This search looks for a formation energy of -1.77 eV/atom, within 0.08 eV/atom, among 15 crystals that contain niobium. Each candidate is calculated in turn with HSE06 in the unnamed plane-wave code. Earlier calculations give the mean nearest-neighbour distance of each candidate, as listed below.

```
candidate,mean nearest-neighbour distance (Å)
NbCu6Mo (P4/mmm),2.5543
Nb2Cu3O8 (P-1),1.8951
NaNbO3 (P4mm),2.0174
Nb2V (I4/mmm),2.7148
Nb2MoCN2 (I4/mmm),2.1213
Nb3Rh (Pm-3n),2.6383
NbTe (NiAs type),2.7913
NbAs (I4_1md),2.6067
Nb2GaC (R3m),2.3330
TaNb5Co4Cu2 (I4/mmm),2.6391
Nb4MoC2N3 (P-6m2),2.2031
NbV5Ni2 (P-4m2),2.3857
TaNb3B4 (Pm-3m),2.2922
Hf2NbN (Cmmm),2.1932
NbAl2W5 (P-4m2),2.5633
```

In earlier results for crystals that contain niobium, a larger mean nearest-neighbour distance usually accompanies a higher formation energy. Candidates are chosen with this in mind.

The first candidate is NbTe. Its formation energy comes out as -0.23 eV/atom. The result is too high. We therefore pick a crystal with a smaller mean nearest-neighbour distance: Nb4MoC2N3, at 2.2031 Å. It gives -0.87 eV/atom. The value lies above the target, so we move to a smaller mean nearest-neighbour distance. Nb2Cu3O8 has 1.8951 Å and gives -1.81 eV/atom. This lies within the tolerance, so this crystal is the one looked for.